**Locating the biaxial strain in the (0001) plane at which BaSrZr2O6 (R3m) attains a target band gap**

At which biaxial strain in the (0001) plane does the band gap of BaSrZr2O6 (R3m) come to 5.019 eV, within 0.020 eV? This question is addressed by HSE06@PBE calculations performed with GPAW 26.7.0. The geometries used here were obtained from earlier relaxations with PBEsol. The settings considered here are limited to 0, +0.75, +1.5 and +2.25 %.

The first calculation, at 0 %, gives 5.197 eV. The starting setting lay at the end of the available range and produced a value that was too high. Only settings on one side are thus admissible, and +1.5 %, tested next, gives 5.011 eV. Agreement with 5.019 eV is thus achieved within the tolerance, concluding the search after two runs. Interpolation between runs places the exact target of 5.019 eV at approximately +1.435 %.